The band gap of crystals that contain tellurium compared with a target value

Among 11 crystals that contain tellurium, a crystal with a band gap of 0.45 eV, within 0.04 eV, is sought. Calculations with RPBE in Elk are carried out for one candidate after another. The crystal structures had been relaxed with PBEsol before these calculations.

For all candidates, the mean atomic mass is known beforehand. The values are listed below.

| candidate | mean atomic mass (u) |
|---|---|
| RbYTeO (Pmm2) | 79 |
| VCu3Te4 (P-43m) | 94 |
| ZnTe (P6_3mc) | 96 |
| LiScTeS (Pmm2) | 53 |
| CdTe (wurtzite) | 120 |
| Cd4Te3S (P-43m) | 108 |
| TiTe (NiAs type) | 88 |
| HgZnTe2 (R3m) | 130 |
| PbTe (rock salt) | 167 |
| Cd4TeSe2S (P-42m) | 96 |
| CdTe (zinc blende) | 120 |

The choice was guided by earlier results for crystals that contain tellurium, in which the band gap is mostly larger where the mean atomic mass is higher.

ZnTe is calculated first. A band gap of 1.47 eV is obtained. With the result too high, LiScTeS is taken next, as its mean atomic mass of 53 u is lower. It gives 0.00 eV. A straight line through the last two results puts the target at a mean atomic mass of about 66 u. Of the remaining candidates, RbYTeO comes closest (79 u), and it gives 0.47 eV. The target of 0.45 eV is matched within the tolerance by this crystal, and the search was closed after three runs.